**The minimum direct gap of Hf2SN2 (P-3m1) as we varied the pressure**

The question was at which pressure the minimum direct gap of Hf2SN2 (P-3m1) would reach 3.073 eV, within 0.002 eV, and we answered it with HSE06@PBE calculations in GPAW. The geometries came from an earlier relaxation with PBEsol. Only the settings 0, 3, 6, 9 and 12 GPa are admissible for the calculations.

The first run, at 0 GPa, gave 3.078 eV. That first run, at the outermost setting, gave a value that was too high. Nothing lay past it, so we went the other way to 6 GPa, and the result was 3.036 eV. Between 0 GPa and 6 GPa the result crossed the target, so 3 GPa came next. That run gave 3.072 eV. That was within the tolerance, so we stopped there. By interpolation between the runs, the setting for exactly 3.073 eV was about 2.50 GPa.